Which of 10 crystals of space group I-42d has a density of 5.833 g/cm³, to within 0.090 g/cm³? Calculations with N12 in VASP 6.6.1, one candidate at a time, answer this.

The following table lists the candidates together with their mean atomic mass, known beforehand.

```
candidate  mean atomic mass (u)
GaAgSe2                    83.9
Mg2SeS                     39.9
Cd2SeS                     84.0
LiGaSe2                    58.7
Hg2SeS                    128.1
MgGeSb2                    85.1
MgGeAs2                    61.7
AlAgS2                     49.7
MgHgTe2                   120.0
MgGeBi2                   128.7
```

Previous results for crystals of space group I-42d point to a trend: a higher mean atomic mass mostly comes with a higher density. The search follows this trend. We start with Hg2SeS, which gives 7.702 g/cm³. Since the value is too high, a crystal with a lower mean atomic mass comes next. That is Cd2SeS, at 84.0 u, and it yields 5.252 g/cm³. The last two results, taken on a straight line, reach the target at a mean atomic mass of approximately 94.5 u. The candidate closest to this value is MgGeSb2 (85.1 u), for which the result is 4.573 g/cm³. Against the rule of thumb, MgGeSb2 ends up further from the target. The mean atomic mass is therefore only part of the picture, and the search continues. Since the value is too low, a crystal with a higher mean atomic mass comes next. That is MgHgTe2, at 120.0 u, and it yields 5.836 g/cm³. This is the crystal we were looking for, so the search ends here.